Using the unnamed code with LDA, runs for TiSiC2 (P3m1) at different values of biaxial strain in the (0001) plane are made until the band gap comes within 0.009 eV of 1.071 eV. Only -1, 0, +1 and +2 % are available as settings for the runs.

At 0 %, the first calculation returns 1.012 eV. This falls short of the target, but a single result does not fix the direction, so the second calculation is placed at +2 %. It comes out at 1.097 eV.

A straight line through the last two runs reaches the target near +1.4 %. The nearest available setting is +1 %, which gives 1.053 eV. Outcome: nothing within tolerance. Results for the neighbouring settings +1 % and +2 % lie on either side of 1.071 eV. +1 % comes closest with 1.053 eV, and a straight line between the two reaches the target at about +1.4 %.